### Finding a wanted density among crystals of space group P4mm that contain oxygen

We search 12 crystals of space group P4mm that contain oxygen for a density of 6.486 g/cm³ within 0.100 g/cm³, computing one candidate at a time with SevenNet-l3i5+D3(BJ) in SevenNet 0.13.0. For each candidate you already know the mean atomic mass, as listed here.

| candidate | mean atomic mass (u) |
|---|---|
| ZrTiPb2O6 | 64.95 |
| PbZrO3 | 69.28 |
| LuScBr2O2 | 68.62 |
| Li2TaNbO6 | 38.37 |
| MgHfO3 | 50.16 |
| SrTiSnPbO6 | 55.74 |
| Sr2HfTiO6 | 49.76 |
| AgBiO2 | 87.21 |
| Sr2ZrSnO6 | 48.12 |
| SnPbO2 | 89.48 |
| CaTiO3 | 27.19 |
| BaTi2PbO6 | 53.63 |

Among crystals of space group P4mm that contain oxygen, those with a higher mean atomic mass mostly have a higher density in earlier results, and this guides our choice.

1. The first candidate is SrTiSnPbO6, and its density comes out as 7.111 g/cm³.
2. Too high, so you choose Sr2ZrSnO6, whose mean atomic mass is lower at 48.12 u. The calculation gives 5.662 g/cm³.
3. A straight line through the last two results puts the target at a mean atomic mass of about 52.45 u. Of the candidates left, BaTi2PbO6 comes nearest with 53.63 u, and it gives 6.894 g/cm³.
4. The last two points suggest, on a straight line, a mean atomic mass of roughly 51.81 u. Among the remaining crystals MgHfO3 is closest, at 50.16 u. Its result is 6.105 g/cm³.

The search ends here without a match. The results so far and the rule that guides the search place the mean atomic mass of the wanted crystal between 50.16 u and 53.63 u, but none of the untried candidates lies in that range. The closest result is that of MgHfO3, at 6.105 g/cm³.